We now use UPET 0.3.1 and PET-MAD-S 1.6 to find out at what share of Sn replaced by Si the density of SnC (zinc blende) comes to 3.220 g/cm³, allowing a tolerance of 0.200 g/cm³. Runs are possible at 0, 25, 50, 75 and 100 %, and at no other settings in between or beyond these.

A first run at 75 % returns 4.467 g/cm³. The value is too high, but with only one run we do not yet know which direction to take. A second run at 25 % gives 6.203 g/cm³.

That was the wrong direction, so the next run is at 100 %, on the opposite side. The result is 3.218 g/cm³. That falls within the tolerance, and the search is complete.